Finding the thickness of a film with (110) faces that gives ZnBeO2 (I-42d) a chosen electron affinity

The aim is an electron affinity of 4.033 eV for ZnBeO2 (I-42d), within 0.009 eV, and the setting to vary is the thickness of a film with (110) faces. Each run is an LDA calculation in SIESTA 5.4.2. I should add that the structures themselves were relaxed earlier with PBE, not with the method used for these values. The runs I have available cover 4.6, 6.1, 7.6 and 9.1 Å and nothing in between.

I begin at 6.1 Å, which gives 3.946 eV.
That is too low, and a single run does not tell me which way to go, so I try 9.1 Å next. This gives 4.029 eV.
This is near enough to 4.033 eV, and the search is finished.